The aim is to find the strain along [001] under uniaxial stress at which GaAlAs2 (P-4m2) has a band gap of 1.029 eV, to within 0.003 eV. The runs use LDA in VASP 6.6.1. The settings available for the runs are -1, 0, +1 and +2 %, and no others.

We start at +2 % and get 0.937 eV. The value from the first run, made at the extreme setting, is too low. With only one direction left, we take 0 % next. The result is 1.020 eV. The step helped but was too small. A run further along, at -1 %, gives 1.027 eV. The result matches the target within the tolerance, so we stop here.